# Finding the pressure that gives AlGaIn2S6 (P-6m2) the wanted density

We want to find the pressure at which AlGaIn2S6 (P-6m2) has a density of 4.19 g/cm³, give or take 0.01 g/cm³. To find it, we run PBEsol in the unnamed code. We can only run the calculation at a fixed set of settings, namely 0, 0.5, 1, 1.5 and 2 GPa.

Our first setting is 0 GPa, and it gives 4.17 g/cm³. The value so far is too low. We know that pressure raises the density, so the next setting should lie on the side that corrects this. That points to 1 GPa, which gives 4.22 g/cm³. A linear estimate from the last two points puts the target near 0.40 GPa. So we go to 0.5 GPa, the closest available setting, and get 4.19 g/cm³. This result is within the tolerance, which ends the search.

Here are all the runs described above, in the order they were made.

| pressure (GPa) | density (g/cm³) |
|---|---|
| 0 | 4.17 |
| 1 | 4.22 |
| 0.5 | 4.19 |